**Screening crystals of space group R-3m for a wanted density**

We want to find, among 12 crystals of space group R-3m, one with a density of 5.060 g/cm³ (within 0.500 g/cm³). Each candidate is calculated in turn using r2SCAN in the unnamed code. The table below lists the mean atomic mass of each candidate, which is known in advance.

```
candidate  mean atomic mass (u)
Ru                          101
Ca2AsI                       70
NiO2                         30
In                          115
Ba2TeS                      109
Mg2SO                        24
MgO2                         19
Os                          190
Zr                           91
SnSb2                       121
CuAu                        130
Rb2BrCl                      72
```

Among crystals of space group R-3m, the earlier results show a trend: a higher mean atomic mass mostly comes with a higher density. This tells us where to look.

The first candidate is Mg2SO, with a density of 3.022 g/cm³. Too low, so the next choice is NiO2, whose mean atomic mass is higher at 30 u. The result is 4.891 g/cm³. That is within tolerance, so this crystal is the answer to the search.